The task is to find the biaxial strain in the (100) plane at which SiGeSnN4 (Pm) has a band gap of 3.078 eV, within 0.008 eV. For this, calculations are made with HSE06@PBE in GPAW. For the relaxation of the crystal structures, which was done before these calculations, PBEsol had been used. The choice of settings is limited, since a run can be set up only at -3.6, -2.4, -1.2 and 0 %.

To begin with, a calculation is made at -2.4 %. It gives 3.019 eV. So far the value is too low. One run is not enough to show which way to go, so the calculation is repeated at 0 %, giving 3.101 eV. A linear estimate from the last two runs puts the target at about -0.7 %. Since the nearest setting that can be used is -1.2 %, the next run is made there. It gives 3.074 eV. The difference from the target, 3.078 eV, is now within the tolerance, so the search can be ended.